At which biaxial strain in the (0001) plane does the density of Al3CoCu3 (R3m) come to 6.06 g/cm³, within 0.02 g/cm³? We run MACE-MPA-0 calculations in MACE to find out. At present the workflow accepts just the settings -1.2, 0, +1.2 and +2.4 %.

The first run, at +2.4 %, gives 5.86 g/cm³. The last run leaves the value too low. It is known that stretching a crystal usually lowers its density. Accordingly, the next run takes +1.2 %, giving 5.96 g/cm³. By a linear estimate, the target lies at about 0.0 %. The run at 0 %, the nearest available setting, gives 6.06 g/cm³. The value is close enough to 6.06 g/cm³, so no further runs follow.